In this example, runs with LDA in FLEUR are made at different settings of strain along [111] under uniaxial stress until the band gap of AlB3P4 (P-43m) lies within 0.02 eV of 0.63 eV. The admissible settings are 0, +1.5, +3 and +4.5 %, and no values between them are computed.

The first run, at 0 %, gives 0.80 eV. An extreme setting was used first, and the value it produced is above the target. Because no setting lies further out, the search proceeds inward to +1.5 %, which gives 0.75 eV. A straight line through the last two points puts the target near +5.1 %. We run at +4.5 %, the nearest available setting, and obtain 0.50 eV. A straight line through the last two runs reaches the target at about +2.9 %. The nearest available setting is +3 %, which gives 0.62 eV. The result lies within the tolerance of the target value, and the search stops after four runs.